Looking through crystals of three elements for the right formation energy

The task is to find which of 15 crystals of three elements has a formation energy of -1.1946 eV/atom, within 0.1000 eV/atom. We shall calculate the formation energy with r2SCAN in the unnamed code, taking one candidate after another. The following table gives the mean atomic mass of each candidate. These values are already known.

| candidate | structure | mean atomic mass (u) |
|---|---|---|
| Ge3Se4O2 | P1 | 63 |
| ZrVRu | P-62m | 81 |
| LiAuGe | P6_3/mmc | 92 |
| Y2AlN3 | C2/m | 41 |
| AuPS4 | I-4 | 59 |
| GdGaO3 | C2/m | 55 |
| YAlN2 | P-6m2 | 36 |
| Ru4SiGe | Pmn2_1 | 84 |
| MgGa2As2 | R-3m | 63 |
| Cd3TeS2 | P3m1 | 88 |
| Ga2CdSe4 | I-4 | 81 |
| TbYAl8 | Imm2 | 46 |
| Mg2GeO4 | I-42d | 26 |
| Ca2VO4 | I4/mmm | 28 |
| TaNb2C3 | Immm | 67 |

For crystals of three elements, earlier results suggest that the formation energy is mostly higher where the mean atomic mass is higher. This is our guide in choosing the next candidate. We start with Cd3TeS2, whose formation energy comes out as -0.6935 eV/atom. We are above the target, so we go to ZrVRu, whose mean atomic mass is lower at 81 u. This gives -0.1883 eV/atom. For ZrVRu, the result moved away from the target, not towards it. The mean atomic mass clearly does not tell the whole story, so the search goes on. Since the value is too high, we look for a lower mean atomic mass. AuPS4 has 59 u, and its result is -0.0993 eV/atom. Against the rule of thumb, AuPS4 takes us further from the target. This shows that mean atomic mass is not the only thing that matters, but we continue. Since the value is too high, we look for a lower mean atomic mass. YAlN2 has 36 u, and its result is -1.2255 eV/atom. This is close enough, so this crystal is our answer after four runs.